The goal is the biaxial strain in the (001) plane at which ZrHf3O8 (P-42m) has a band gap of 5.11 eV, to within 0.01 eV. Runs use r2SCAN in the unnamed code. Runs are only possible at the settings -2.25, -1.5, -0.75 and 0 %.

Starting at 0 %, the result is 5.01 eV. Since the first run already sat at the end of the range and fell short of the target, only settings on one side are left. Next is -0.75 %: 5.07 eV. The last two runs, joined by a straight line, point to about -1.25 %. The closest setting we can use is -1.5 %, giving 5.11 eV. This is within the tolerance, so the search ends.